## The pressure that brings SnTe (Pnma) to a chosen lattice parameter b

At what pressure does the lattice parameter b of SnTe (Pnma) reach 4.34 Å, within 0.01 Å? Calculations with r2SCAN+rVV10 in the unnamed code answer the question. Runs were possible at a fixed set of values, namely 0, 1, 2, 3 and 4 GPa.

A first run at 0 GPa returns 4.42 Å. A known effect guides the next step: pressure usually shortens the lattice parameters. The value so far is too high. So the search moves to 2 GPa. That run gives 4.38 Å.

By a linear estimate, the target lies near 4.0 GPa. The next run uses the closest setting, 4 GPa. It returns 4.32 Å. Drawing a straight line through the last two results points to about 3.3 GPa. The closest setting we can use is 3 GPa. It gives 4.35 Å. That does it. The run at 3 GPa gives 4.35 Å, and the target is reached after four runs.